### Biaxial strain in the (10-10) plane needed for a given band gap in CaSb2O6 (P-31m)

We look for the biaxial strain in the (10-10) plane that brings the band gap of CaSb2O6 (P-31m) to 3.307 eV, within 0.006 eV, using r2SCAN calculations in VASP 6.6.1. The geometries come from a prior relaxation with PBEsol. Runs are possible only at the following settings: 0, +0.8, +1.6 and +2.4 %.

Starting at 0 %, the result is 3.423 eV.

With the first run at the edge of the range already too high, the remaining candidates all lie on one side. The next is +0.8 %, with 3.390 eV.

The last two runs give a linear estimate of about +2.81 %. At +2.4 %, the nearest available setting, the result is 3.310 eV.

This matches the target of 3.307 eV within the tolerance, so the search ends after three runs.